**Target density of Na3AlP2 (Ibam): scan over biaxial strain in the (001) plane**

The task was to find the biaxial strain in the (001) plane at which the density of Na3AlP2 (Ibam) reached 1.996 g/cm³, within 0.008 g/cm³. This was answered with calculations using r2SCAN in VASP. Runs could be carried out only at -4.5, -3, -1.5 and 0 %.

The first run, at 0 %, gave 1.973 g/cm³. The value at that point was too low. Since stretching a crystal usually lowers its density, the next run used -1.5 %, which gave 2.011 g/cm³. The target of 1.996 g/cm³ lay between the results for -1.5 % and 0 %, but neither came within the tolerance. The closest was -1.5 %, with 2.011 g/cm³. A straight line between the two results reached the target at about -0.9 %.